# Searching crystals of space group P3m1 for a target c-axis phonon-limited hole mobility at 300 K

The task is to find, among 11 crystals of space group P3m1, a crystal whose c-axis phonon-limited hole mobility at 300 K is 159.2 cm²/(V s) within 10.0 cm²/(V s). Each candidate is calculated in turn with PBEsol, using Quantum ESPRESSO. For the mobility, the bands were fitted to HSE06 in VASP, and the electron–phonon couplings come from a GGA in Quantum ESPRESSO. From earlier calculations, the candidates have the following band gaps:

```
candidate	band gap (eV)
InBSbP	0.18
AlAgS2	1.77
ScGaInN3	1.56
In3AsP2	0.16
SrAlGeH	0.50
ZnBeS2	2.94
B3SbAs2	0.62
BaAlGeH	0.66
Al3AsP2	1.21
AlBP2	0.29
Ga3AsP2	1.18
```

The choice of candidate rests on a trend from earlier results for crystals of space group P3m1. Those with a larger band gap mostly show a lower c-axis phonon-limited hole mobility at 300 K.

1. Starting with AlAgS2, the c-axis phonon-limited hole mobility at 300 K comes out as 10.2 cm²/(V s).
2. This is too low, so the next candidate has a smaller band gap: Al3AsP2, at 1.21 eV. It gives 22.7 cm²/(V s).
3. The result is too low. With a smaller band gap of 0.66 eV, BaAlGeH is next and gives 83.9 cm²/(V s).
4. Below the target: the next choice is AlBP2, with a smaller band gap of 0.29 eV, giving 153.6 cm²/(V s).

This is the crystal sought. It was found after four runs.